## Finding the biaxial strain in the (0001) plane that gives W3MoSe8 (P-6m2) a chosen minimum direct gap

The task: find the biaxial strain in the (0001) plane at which the minimum direct gap of W3MoSe8 (P-6m2) comes to 1.652 eV, within 0.020 eV. The runs use GFN1-xTB in tblite 0.8.0. We may pick from -3, -2, -1 and 0 %. No other setting can be run.

Run one is at 0 %. It yields 1.300 eV. Because the first run sat at the end of the range and came out too low, only one side can be searched. -1 % is tried next. It yields 1.410 eV.

By a straight line through the last two points, the target lies at about -3.2 %. The run at -3 %, the nearest setting, gives 1.655 eV. It meets the tolerance. In total the search took three runs.

All runs so far appear in the next table. They are given in the order in which they were made.

```json
[
  {"strain (%)": 0, "minimum direct gap (eV)": 1.300},
  {"strain (%)": -1, "minimum direct gap (eV)": 1.410},
  {"strain (%)": -3, "minimum direct gap (eV)": 1.655}
]
```